**Finding the biaxial strain in the (100) plane that gives TiNbAl6 (C2/m) its wanted density**

The task: find the biaxial strain in the (100) plane that gives TiNbAl6 (C2/m) a density of 4.09 g/cm³, within 0.01 g/cm³. We use PBEsol in GPAW 26.7.0. Only the settings -3.6, -2.4, -1.2 and 0 % are available for a run, and the search stays within them.

A first run at 0 % returns 4.01 g/cm³.
The current result is too low. Since stretching a crystal usually lowers its density, the next run moves to -2.4 %, which gives 4.18 g/cm³.
A linear estimate gives about -1.1 %. Since -1.2 % is the nearest available setting, we run it and get 4.09 g/cm³.
That is close enough to the target of 4.09 g/cm³, and the search ends here.